## Screening crystals of space group Pmc2_1 for a target minimum direct gap

The aim is to find, among 11 crystals of space group Pmc2_1, a crystal whose minimum direct gap is 1.4 eV, to within 0.2 eV. Candidates are calculated one after the other using HSE06@PBE in GPAW 26.7.0. Each crystal structure had first been relaxed with PBE, and these calculations build on that.

To guide the choice, the mean atomic mass is known for all candidates:

| candidate | mean atomic mass (u) |
|---|---|
| CdZnS2 | 60.5 |
| AgBiO2 | 87.2 |
| InAlN2 | 42.5 |
| MgHf2ZnO6 | 54.3 |
| BiSbSe3 | 113.5 |
| GaInAsP | 72.6 |
| CaF2 | 26.0 |
| MgZnGe2O6 | 33.1 |
| LiTeH | 45.2 |
| ZnCdTe2 | 108.2 |
| Ga3AlN4 | 36.5 |

Among crystals of space group Pmc2_1, a higher mean atomic mass has mostly gone with a smaller minimum direct gap in earlier results. That is a useful guide for picking the next candidate.

A first calculation for MgHf2ZnO6 yields a minimum direct gap of 5.2 eV. Since the result is above the target, a crystal with a higher mean atomic mass comes next. ZnCdTe2, at 108.2 u, gives 1.5 eV. That matches 1.4 eV within the tolerance, so this crystal is the one sought, found after two runs.